The task was to find the biaxial strain in the (0001) plane at which the maximum zone-centre phonon frequency without LO shift of GeSb2Te2S2 (R3m) reached 212.8 cm⁻¹, within 0.8 cm⁻¹. This was answered with calculations using rVV10 in the unnamed plane-wave code. Calculations were possible only at 0, +1, +2 and +3 %, so the search was restricted to these settings.

The first run, at 0 %, gave 223.7 cm⁻¹. The opening run sat at one end of the range of settings, and its result was too high. That left settings on one side only, and the run at +1 % that followed gave 218.2 cm⁻¹. The last two runs, joined by a straight line, pointed to about +2.0 %. The next run was therefore made at +2 %, the nearest available setting, and gave 213.2 cm⁻¹. This was within the tolerance, and the search ended there.